At which biaxial strain in the (11-20) plane does the mean nearest-neighbour distance of Ge (P6_3/mmc) come to 2.478 Å, within 0.002 Å? Calculations with r2SCAN, run in VASP, are used to answer this. Only the settings 0, +1.5, +3 and +4.5 % can be used for runs.

At 0 %, the first result is 2.452 Å.

So far the result is too low. It is known that stretching a crystal usually moves its atoms apart. The next setting was therefore +3 %, which gave 2.478 Å.

The target of 2.478 Å is met within the tolerance. The search is complete after two runs.